Among 12 crystals that contain aluminium, one with a volume per atom of 20.3 Å³, within 0.6 Å³, was searched for by calculating candidates one by one with PBE in GPAW.

Already known for all candidates, the mean atomic mass is shown below.

```
candidate    structure  mean atomic mass (u)
Al3In3Ni4         P2/m                 66.02
Mn4AlGaB4         C2/m                 35.97
Al3GaSb2As2       P3m1                 68.00
LuAlO3            C2/m                 49.99
AlIn3As2P2          Pm                 72.90
La2AlFeS6       P4/mmm                 55.30
ZnAl2GeC          P3m1                 40.80
Al8CuAg3          C222                 50.25
Al2BiSb            R3m                 96.18
Al3InAs4         P-4m2                 61.93
Al3Sb2P          I-4m2                 59.24
Al5Co4Ni          P4/m                 42.93
```

For crystals that contain aluminium, earlier results indicate that the volume per atom is mostly larger where the mean atomic mass is higher. This served as a guide in the search.

Starting with Al3Sb2P, we obtain a volume per atom of 26.7 Å³. Next, Al5Co4Ni was chosen for its lower mean atomic mass of 42.93 u, since the previous value was too high. It yields 11.8 Å³. Assuming a linear relation between the last two points, the target corresponds to a mean atomic mass of roughly 52.23 u. Among the candidates left, Al8CuAg3 is closest at 50.25 u, and it yields 17.2 Å³. From the last two results, a straight line meets the target at a mean atomic mass of roughly 54.45 u. Among those left, La2AlFeS6 is nearest with 55.30 u, and its result is 20.0 Å³. Since its value matches the target of 20.3 Å³ within the tolerance, this crystal is the one that was looked for.